For La4Y2O9 (C2/m), the goal is a volume per atom of 14.96 Å³ within 0.08 Å³, and MACE-MPA-0 calculations in MACE are used to find the pressure that achieves it. Runs were possible at 0, 5, 10 and 15 GPa and at no other settings, which limits the question to these points.

We begin at 0 GPa, which yields 15.66 Å³.

The value so far was too high. Because pressure lowers the volume per atom, the next run used 5 GPa, which gave 15.00 Å³.

This lies within the tolerance, so the search ends here.